This search looks for the pressure at which Ti4CN3 (Pmmm) has a lattice parameter c of 11.9672 Å, within 0.0080 Å. Each run uses MACE-MPA-0 in MACE. Runs are available only at 0, 3, 6, 9 and 12 GPa.

Run one is at 0 GPa and gives 12.0467 Å. The last result was too high. The next setting was chosen on the side indicated by a known effect. That effect is that pressure usually shortens the lattice parameters. With 3 GPa, the value is 12.0035 Å.

A straight line through the last two results meets the target near 5.5 GPa. The run at 6 GPa gives 11.9624 Å. The target of 11.9672 Å is reached within the tolerance. The search ends here after three runs.